Calculations with PBE in GPAW are used to find the biaxial strain in its plane at which the work function of LaBr2 (single layer) comes to 3.90 eV, within 0.01 eV. The available runs cover 0, +1, +2 and +4 % and nothing in between.

The first run, at 0 %, gives 4.00 eV. An extreme setting was tried first, and the result was too high. The settings on the far side of it do not exist, so the search turns to +1 %. This run gives 3.96 eV.

A linear estimate from the last two results points to about +2.5 %. We run the nearest available setting, +2 %, and get 3.93 eV. The result is closer, but not yet at the target, so we continue to +4 % and get 3.88 eV. The result for +2 % and the result for +4 % lie on either side of 3.90 eV, and these two settings are neighbours, so nothing in between is available. Neither value is within the tolerance. The closest is 3.88 eV, obtained with +4 %, and a straight line between the two results reaches the target at about +3.2 %.

Here are all the runs from this search, in the order they were carried out.

| strain (%) | work function (eV) |
|---|---|
| 0 | 4.00 |
| 1 | 3.96 |
| 2 | 3.93 |
| 4 | 3.88 |